Goal: a band gap of 1.0 eV, within 0.2 eV. Candidates: 12 crystals that contain bromine. Method: PBE in VASP, one candidate per run.

Each candidate's formation energy has been calculated before. The values are listed below.

<table>
<tr><th>candidate</th><th>structure</th><th>formation energy (eV/atom)</th></tr>
<tr><td>Na4Br3Cl</td><td>Pm-3m</td><td>-1.687</td></tr>
<tr><td>NaCaLaBr6</td><td>P312</td><td>-1.996</td></tr>
<tr><td>GaBi3Br3</td><td>Pm-3m</td><td>-0.232</td></tr>
<tr><td>Ag6BrClO2</td><td>P4/mmm</td><td>-0.132</td></tr>
<tr><td>Pb4AsTe2Br</td><td>P1</td><td>-0.421</td></tr>
<tr><td>Na2InBr2Cl</td><td>P3m1</td><td>-1.379</td></tr>
<tr><td>NaAgBr2</td><td>P3m1</td><td>-1.012</td></tr>
<tr><td>Mg2PBr</td><td>R-3m</td><td>-0.945</td></tr>
<tr><td>Sr2SBr2</td><td>Ibam</td><td>-2.080</td></tr>
<tr><td>Na4BrF3</td><td>Pm-3m</td><td>-2.263</td></tr>
<tr><td>Cs5RbBr2O2</td><td>I4/mmm</td><td>-1.297</td></tr>
<tr><td>MgCuAsBr</td><td>P4/mmm</td><td>-0.272</td></tr>
</table>

In crystals that contain bromine, formation energy and band gap mostly move in opposite directions: a higher formation energy goes with a smaller band gap. Earlier results show this, and we use it here.

The first candidate is Na4Br3Cl. Its band gap comes out at 4.3 eV. This is too high. So the next crystal should have a higher formation energy. We take MgCuAsBr, with formation energy -0.272 eV/atom. It gives 0.0 eV. A straight line through the last two results puts the target at a formation energy of about -0.601 eV/atom. Of the remaining candidates, Pb4AsTe2Br comes nearest (-0.421 eV/atom). It gives 0.3 eV. A straight line through the last two results reaches the target at a formation energy near -0.769 eV/atom. The closest candidate still left is Mg2PBr (-0.945 eV/atom), which gives 1.1 eV. So the search ends with this crystal, close enough to 1.0 eV.